# Finding the pressure that gives PdIrGe (P6_3/mmc) a chosen mean nearest-neighbour distance

Task: find the pressure at which PdIrGe (P6_3/mmc) has a mean nearest-neighbour distance of 2.5247 Å, give or take 0.0030 Å. Each run uses PBEsol in VASP 6.6.1. We can only run the calculations at 0, 4, 8 and 16 GPa.

We start at 0 GPa. The result is 2.5529 Å. The current value is too high. It is known that pressure usually brings the atoms closer together. This points towards 8 GPa, which gives 2.5258 Å. This is within the tolerance, so the search ends.